We search 11 crystals of space group Pm that contain carbon for a lattice parameter a of 5.3306 Å, within 0.0700 Å, calculating one candidate at a time with SevenNet-l3i5 in SevenNet.

We already know the mean atomic mass of every candidate, as the table shows.

```
candidate	mean atomic mass (u)
HfSi3Ge2C2	54.00
Si5SnPbC5	43.87
Si6GeC	31.64
Si3GeC2N8	20.93
Si3C3N8	16.60
Nb2W3C2N3	80.34
TiTaNbC3	59.63
Hf4Cr2C3N3	74.67
Si8Ge3C5	31.41
V2W3C2N3	71.94
Ti2Ta3NbC6	66.96
```

Earlier results for crystals of space group Pm that contain carbon show that those with a higher mean atomic mass mostly have a smaller lattice parameter a. We use this to guide the choice.

The first candidate is Si6GeC. It gives 6.1831 Å.

Too high. A higher mean atomic mass should help, so we try HfSi3Ge2C2 (54.00 u) and get 5.2556 Å.

The result falls short, so we pick Si5SnPbC5, whose mean atomic mass is lower at 43.87 u. We obtain 5.3777 Å.

With this crystal the search is complete after three runs, since it is the one we are looking for.